## A search over crystals of space group P-4m2 for a given volume per atom

The task is to pick out, from 10 crystals of space group P-4m2, a crystal whose volume per atom is 30.1 Å³ within 0.4 Å³. Each candidate is calculated in turn with PBE, using VASP.

For every candidate the mean atomic mass is already available, as shown in the following table.

| candidate | mean atomic mass (u) |
|---|---|
| InReSb2Te | 134.4 |
| In2Sb3O | 101.8 |
| Cd3HgSe4 | 106.7 |
| OsB2Sb3 | 96.2 |
| Er2AlAs3 | 97.7 |
| Si2GeSn | 61.9 |
| Li | 6.9 |
| Al3BN2 | 20.0 |
| AlIn5Sb6 | 111.0 |
| Bi2Te2O | 137.8 |

The choice was guided by earlier results for crystals of space group P-4m2, where those with a higher mean atomic mass mostly had a larger volume per atom.

The first calculation, for Al3BN2, gave 15.6 Å³. Since the result is below the target, I moved to a higher mean atomic mass and took InReSb2Te (134.4 u), which gave 28.1 Å³. That is too low, so the next candidate has a higher mean atomic mass: Bi2Te2O, with 137.8 u. It gave 29.8 Å³. Since that is close enough to 30.1 Å³, this crystal is the one the search was meant to find, and the search ends after three runs.